Which of these 10 films that contain phosphorus has an electron affinity of 4.6 eV? We accept anything within 0.1 eV and check candidates one by one with LDA calculations in CP2K. Each candidate's band gap is already known from earlier calculations, and the table collects them:

```
candidate	crystal structure	film	band gap (eV)
AlGaSbP(11-20)	R3m	8.2 Å	0.890
GaInP2(11-20)	R3m	4.0 Å	0.553
AlP(10-10)	wurtzite	13.4 Å	1.659
ZnAlPS(11-20)	–	13 Å, P at the surface	1.702
In3SbAsP(100)	Imm2	4.3 Å	0.967
GaInSbP(11-20)	P3m1	8.4 Å	0.928
In3As2P(100)	C2	18.9 Å	0.497
Zn7Al7Sb2P5S7(11-20)	–	13 Å, Sb at the surface	1.527
RbPC2N2(100)	–	9 Å, P at the surface	2.880
GaP(110)	zinc blende	11.7 Å	1.001
```

Earlier results for films that contain phosphorus show that those with a larger band gap mostly have a smaller electron affinity, and we use this to guide the choice. Starting with GaInSbP(11-20), the electron affinity is 4.1 eV. As the result falls short of the target, In3As2P(100), with a smaller band gap of 0.497 eV, is calculated next and gives 4.5 eV. This result is close enough to 4.6 eV, which makes it the crystal we were after.